**Screening crystals of three elements by maximum zone-centre phonon frequency without LO shift**

The question here is which of 14 crystals of three elements has a maximum zone-centre phonon frequency without LO shift of 268 cm⁻¹, within 20 cm⁻¹. The maximum zone-centre phonon frequency without LO shift is calculated one candidate at a time with PET-MAD-S 1.6 in UPET 0.3.1. The table below lists the bulk modulus of each candidate, taken from earlier calculations.

| candidate | structure | bulk modulus (GPa) |
|---|---|---|
| TaIrSi2 | Pmn2_1 | 213.1 |
| Na2CdGe | F-43m | 32.6 |
| Cd4HgTe5 | I-4 | 37.4 |
| AlGaMo6 | Pm-3 | 182.5 |
| MgSnBi2 | R3m | 29.0 |
| CsTlBr2 | P-3m1 | 15.1 |
| GeSn2S3 | P-3m1 | 56.4 |
| GaCuS2 | P3m1 | 75.3 |
| AlGa2P3 | I-4m2 | 78.8 |
| Zn2BeS3 | P3m1 | 80.2 |
| W2SiGe | P-6m2 | 217.8 |
| OsTeSe | Pmn2_1 | 126.6 |
| Y4N3F3 | C2 | 102.6 |
| Ga3InSb4 | P3m1 | 46.2 |

The choice of candidates was guided by a trend seen in earlier results for crystals of three elements: those with a higher bulk modulus mostly have a higher maximum zone-centre phonon frequency without LO shift. The first calculation is for AlGaMo6 and gives 332 cm⁻¹. The result lies above the target, so OsTeSe is tried next, as its bulk modulus is lower (126.6 GPa). It gives 255 cm⁻¹. This result is close enough to the target of 268 cm⁻¹, so the search ends with this crystal after two runs.